For Al2InBP4 (P3m1), the question was which strain along [0001] under uniaxial stress would bring the mean nearest-neighbour distance to 2.2630 Å, within 0.0007 Å. Runs with r2SCAN in VASP 6.6.1 were made to settle it. Only -0.75, 0, +0.75 and +1.5 % were open to calculation, so the answer had to be chosen from among these values.

We began at -0.75 % and obtained 2.2489 Å. Given a value that was too low, and given that stretching a crystal usually moves its atoms apart, the search moved to +0.75 %. The calculation returned 2.2589 Å. A straight line through the last two runs reached the target at about +1.36 %. The nearest available setting was +1.5 %, which gave 2.2632 Å. The value was within the tolerance of the target, which ended the search.